The aim is to find the biaxial strain in the (100) plane at which BaCa2Ti3O9 (Cmmm) has a mean nearest-neighbour distance of 2.094 Å, to within 0.001 Å. Calculations were performed with PBEsol using GPAW. Results exist for the settings 0, +0.5, +1 and +1.5 % only. Intermediate settings were not computed.

At 0 %, the initial calculation yields 2.086 Å. As stretching a crystal usually moves its atoms apart, and the value obtained so far was too low, the search continued with +0.5 %. The result was 2.090 Å. On a straight line through the last two results, the target lies at approximately +1.00 %. At +1 %, the closest available setting, the value is 2.093 Å. The search therefore ends, having required three runs in total.

A complete list of the runs described above follows, arranged in the order of execution.

```
strain (%)  mean nearest-neighbour distance (Å)
0                                         2.086
0.5                                       2.090
1                                         2.093
```